## Searching films that contain sulfur for a chosen electron affinity

The goal was to find, among 12 films that contain sulfur, a crystal with an electron affinity of 3.626 eV, give or take 0.060 eV. Candidates were calculated one by one with HSE06@PBE in GPAW. The calculations started from structures that had already been relaxed with PBE.

Below are the candidates together with their band gap, as found in earlier calculations.

```
candidate,crystal structure,film,band gap (eV)
ZnCdSeS(11-20),P3m1,6.2 Å,2.940
KLi2PS4(100),I-42m,16.3 Å,3.482
Sr2SO(11-20),R-3m,4.0 Å,3.224
Ag2GeS3(010),Cmc2_1,3.5 Å,2.620
KSClO3(001),–,"7 Å, S at the surface",3.578
MgBe2Pb2S5(100),C2/m,6.4 Å,1.309
SnS2(110),Fd-3m,5.3 Å,2.090
Mg6Te2SeS3(10-10),P31m,19.2 Å,3.143
Ge2TeS(010),Cm,4.0 Å,1.675
Al2SeS(100),Pmn2_1,3.7 Å,3.044
LiAlS2(11-20),R3m,5.7 Å,3.107
SnPb2SeS2(11-20),P3m1,4.3 Å,2.019
```

Among films that contain sulfur, a larger band gap had mostly gone together with a smaller electron affinity in earlier results. The search made use of this. MgBe2Pb2S5(100) was calculated first. Its electron affinity came to 4.508 eV. With the result too high, the next pick was SnS2(110), whose band gap was larger at 2.090 eV. It gave 4.569 eV. The result for SnS2(110) moved away from the target, against the rule of thumb, so the band gap was not all that counted. The search went on. With the result too high, the next pick was Al2SeS(100), whose band gap was larger at 3.044 eV. It gave 3.089 eV. Fitting a straight line to the two latest results gave a band gap of about 2.698 eV. The nearest remaining candidate, Ag2GeS3(010) with 2.620 eV, yielded 3.652 eV. That was close enough to 3.626 eV, so this crystal was the one the search had been looking for. It took four runs.